Finding the biaxial strain in the (001) plane that gives Ba2LaNbS6 (C2/m) a target volume per atom

The volume per atom of Ba2LaNbS6 (C2/m) depends on the biaxial strain in the (001) plane, and PBE runs in VASP are used to find where it reaches 27.25 Å³, within 0.03 Å³. Runs are available only at the following settings: -0.8, 0, +0.8 and +1.6 %.

At +0.8 %, the first run yields 27.63 Å³. -0.8 % is chosen next because the value is too high and stretching a crystal usually gives it more volume. The calculation returns 27.25 Å³. This value is close enough to the target, and the search stops here.